Using rev-vdW-DF2 in CP2K 2026.2, we calculate the mean nearest-neighbour distance of VRe2Se2S4 (single layer) at several values of the biaxial strain in its plane until it reaches 2.4202 Å, within 0.0010 Å. Calculations are available only at 0, +1, +2 and +4 %, so the answer has to be chosen from among these settings.

The search opens with a run at 0 %, which gives 2.3922 Å. We know that stretching a crystal usually moves its atoms apart. With the value so far too low, this tells us to continue with +1 %, and that run yields 2.3979 Å.

On a straight line through the last two points, the target lies at about +4.9 %. The closest setting we can use is +4 %, and there the result is 2.4209 Å. This meets the target of 2.4202 Å within the tolerance, which ends the search.

The table below lists every run described above, in the order in which it was carried out.

| strain (%) | mean nearest-neighbour distance (Å) |
|---|---|
| 0 | 2.3922 |
| 1 | 2.3979 |
| 4 | 2.4209 |